Among 12 crystals that contain tin, a crystal with a maximum zone-centre phonon frequency without LO shift of 135 cm⁻¹ within 10 cm⁻¹ is sought. The candidates are calculated one after another with rVV10 in VASP. The following table lists the candidates together with their mean nearest-neighbour distance, taken from earlier calculations.

| candidate | structure | mean nearest-neighbour distance (Å) |
|---|---|---|
| TiSnSe2S2 | P3m1 | 2.5885 |
| SnO | P4/nmm | 2.2699 |
| GeSnO2 | P4/nmm | 2.1907 |
| SnS2 | P6_3mc | 2.6239 |
| CoSn | NiAs type | 2.6203 |
| GeSnN2 | R-3m | 2.3424 |
| TiSn | NiAs type | 2.8407 |
| SnTe | Pnma | 3.0195 |
| CdSnSe2 | P4/mmm | 2.9742 |
| GeSnS2 | Pmn2_1 | 2.5788 |
| ZnSnO2 | P4mm | 2.0955 |
| BaSnO3 | cubic perovskite | 2.2708 |

For crystals that contain tin, it is known from earlier results that the maximum zone-centre phonon frequency without LO shift is mostly lower where the mean nearest-neighbour distance is larger. This relation served as a guide in the search.

A value of 581 cm⁻¹ is found for the first candidate, BaSnO3. The result lies above the target. Accordingly, SnTe, whose mean nearest-neighbour distance of 3.0195 Å is larger, is calculated next and gives 133 cm⁻¹. This crystal is therefore the one that was sought, and the search was concluded after two runs.